### A target estimated Vickers hardness sought across crystals of space group Pm

This record addresses the following question: which of 10 crystals of space group Pm has an estimated Vickers hardness of 4.5 GPa, within 0.2 GPa? The estimated Vickers hardness is calculated for one candidate at a time with PET-OMat-S in UPET 0.3.1.

Each candidate's bulk modulus has already been calculated. The values are given in the table below.

\begin{tabular}{lr}
\hline
candidate & bulk modulus (GPa) \\
\hline
Al2GaInSb2As2 & 50.3 \\
Al6As5P & 69.9 \\
AlGaIn4Sb6 & 37.9 \\
AlGa5Sb3As2P & 52.7 \\
GaIn3N4 & 127.4 \\
Al8SbAs7 & 65.5 \\
In6SbAsP4 & 50.5 \\
AlIn3N4 & 133.1 \\
Al3GaInSb5 & 43.8 \\
Al5GaSb3As2P & 57.3 \\
\hline
\end{tabular}

The choice of candidate is guided by earlier results for crystals of space group Pm: where the bulk modulus is higher, the estimated Vickers hardness is mostly higher as well.

Calculated first, GaIn3N4 has an estimated Vickers hardness of 9.5 GPa. To bring the result down, a crystal with a lower bulk modulus is chosen, namely AlGa5Sb3As2P at 52.7 GPa, and it yields 5.1 GPa. A straight line through the last two results puts the target at a bulk modulus of about 42.5 GPa. Of the remaining candidates, Al3GaInSb5 comes nearest (43.8 GPa) and gives 3.8 GPa. On a straight line through the last two points, the target corresponds to a bulk modulus of approximately 48.6 GPa. The nearest remaining crystal, Al2GaInSb2As2 (50.3 GPa), gives 4.4 GPa. This crystal is the one that was sought, and the search ends here.